A target mean nearest-neighbour distance of 3.556 Å for La (hcp), within 0.005 Å, is approached by varying the biaxial strain in the (10-10) plane, with each run computed using PET-MAD-S 1.6 in UPET. Runs could be performed at -2.25, -1.5, -0.75 and 0 % only.

An initial run at −2.25 % yields 3.542 Å.
The current value was too low. Given that stretching a crystal usually moves its atoms apart, a run at −1.5 % was carried out, and 3.568 Å was found.
No setting meets the tolerance. The neighbouring settings −2.25 % and −1.5 % give results either side of the target of 3.556 Å, but neither lies close enough. The nearer is −1.5 %, with 3.568 Å, and a straight line between the two results reaches 3.556 Å at about −1.85 %.